Formation energy of crystals of space group P-1: screening for a target value

Which of 12 crystals of space group P-1 has a formation energy of −2.7928 eV/atom, within 0.1000 eV/atom? The formation energy is calculated with r2SCAN in the unnamed plane-wave code, one candidate at a time.

The table below lists the volume per atom for each candidate, as obtained in earlier calculations.

```
candidate   volume per atom (Å³)
TaNbV2Se8                 21.474
KLi3PbO4                  12.292
Si4GeSn                   22.651
Sr3Cu2PbO6                14.616
Ta2NbVSe8                 22.199
Al2AgAu                   16.926
ZrHfPb4                   25.234
TaVO5                     11.079
Al3GaAs2P2                22.248
Ta2NbWO8                  11.564
PdPt3Si4                  14.991
AlGa3As2P2                21.867
```

For crystals of space group P-1, a larger volume per atom has mostly been found together with a higher formation energy in earlier results. The next candidate was selected on this basis.

The search begins with Ta2NbVSe8, which gives −0.7957 eV/atom.

Since the result is too high, KLi3PbO4 follows, its volume per atom being smaller at 12.292 Å³. It gives −1.6841 eV/atom.

The value exceeds the target. A smaller volume per atom is chosen, that of TaVO5 (11.079 Å³), giving −2.7367 eV/atom.

This crystal is the one sought, and the search ends here.